A search for a set formation energy across crystals that contain aluminium

Goal: pick, from 10 crystals that contain aluminium, a crystal with a formation energy of -1.6615 eV/atom within 0.1000 eV/atom. The formation energy comes from SevenNet-0 runs in SevenNet, one candidate at a time. For each candidate, the volume per atom is known from earlier calculations and appears in the following table.

```
candidate    structure  volume per atom (Å³)
AlCu              C2/m                13.998
Al3Ni             R-3m                14.479
ScAl2GaSiO8         Cm                10.614
YAl2InO6            Cm                11.713
AlGa4PN4          Imm2                13.274
TaNbAl2Se8        C2/m                22.242
Al6Cu4IrRu        P2/m                14.250
AlCuSeS             Cc                20.363
TaAlCo2         P4/mmm                13.012
Al4Ni3Cu        P4/mmm                12.415
```

The choice draws on earlier results for crystals that contain aluminium: where the volume per atom is larger, the formation energy is mostly higher as well.

1. The first calculation, for Al3Ni, returns a formation energy of -0.2596 eV/atom.
2. To bring the value down, we pick a crystal with a smaller volume per atom, ScAl2GaSiO8 at 10.614 Å³. It gives -2.7205 eV/atom.
3. Fitting a straight line to the last two points gives a volume per atom of roughly 12.277 Å³. Of the remaining crystals, Al4Ni3Cu comes closest at 12.415 Å³. It yields -0.5705 eV/atom.
4. A straight line through the last two results puts the target at a volume per atom of about 11.501 Å³. The closest remaining candidate is YAl2InO6, at 11.713 Å³, and it gives -2.6713 eV/atom.

After four runs, the search stops with no hit. The rule that guides it points to a volume per atom from 11.713 Å³ to 12.415 Å³, and the remaining candidates all lie outside that window. YAl2InO6 comes closest, with -2.6713 eV/atom.